Finding the wanted formation energy among crystals of four elements

Which of 9 crystals of four elements has a formation energy of -0.65 eV/atom, within 0.02 eV/atom? We calculate the formation energy for one candidate at a time with r2SCAN in GPAW. Earlier calculations give the mean nearest-neighbour distance for every candidate. These values are collected in the following table.

```
candidate           mean nearest-neighbour distance (Å)
Ge2SnS5O (P1)                                      2.10
Al4Sb2AsP (Pm)                                     2.48
TiVW2Se8 (Cmm2)                                    2.45
Ti2WSi5Ge (C2)                                     2.54
In2CdSnAs4 (I-42m)                                 2.63
MgZnTeSe (P3m1)                                    2.58
AlGaPN (P3m1)                                      2.08
ScTi2AuO6 (I-42m)                                  2.04
PdRuSiGe (P2_1)                                    2.46
```

Among crystals of four elements, a larger mean nearest-neighbour distance has mostly gone with a higher formation energy in earlier results. The search uses this to choose candidates.

Starting with PdRuSiGe, we get -0.40 eV/atom.

The value is too high. TiVW2Se8, with a smaller mean nearest-neighbour distance of 2.45 Å, comes next and gives -0.54 eV/atom.

This is too high, so the next candidate has a smaller mean nearest-neighbour distance: AlGaPN, with 2.08 Å. It gives -0.58 eV/atom.

We need a lower value and therefore a smaller mean nearest-neighbour distance. The next candidate, ScTi2AuO6 (2.04 Å), yields -2.64 eV/atom.

The earlier results narrow the wanted mean nearest-neighbour distance to the range from 2.04 Å to 2.08 Å. None of the candidates not yet computed lies inside it, so the search stops here. The result closest to -0.65 eV/atom was that of AlGaPN, -0.58 eV/atom.